Sheets that contain antimony selected by their band gap

Among 11 sheets that contain antimony, we search for one whose band gap equals 0.71 eV to within 0.04 eV. Each candidate is calculated in turn with PBEsol in Quantum ESPRESSO 7.5. As a starting point, the following table gives the mean nearest-neighbour distance of each candidate, taken from earlier calculations.

| candidate | mean nearest-neighbour distance (Å) |
|---|---|
| InSbTe2S | 2.83 |
| SbAsTe2S | 2.78 |
| Sb4Te4SeS | 2.88 |
| InSbS3 | 2.63 |
| ScSbS3 | 2.58 |
| GaSbTe2S | 2.74 |
| SbAsS3 | 2.59 |
| BiSb3S4O2 | 2.32 |
| GeBiSbTe4 | 2.97 |
| BiSbTe2S | 2.91 |
| BiSb3Te5Se | 2.95 |

The choice of candidates is guided by earlier results for sheets that contain antimony, in which a larger mean nearest-neighbour distance usually came with a smaller band gap.

Starting with Sb4Te4SeS, we obtain a band gap of 0.82 eV. This is too high, so a crystal with a larger mean nearest-neighbour distance is chosen next: BiSb3Te5Se, with a mean nearest-neighbour distance of 2.95 Å. It gives 0.73 eV. Since this result falls within the tolerance, this is the crystal that was sought, found after two runs.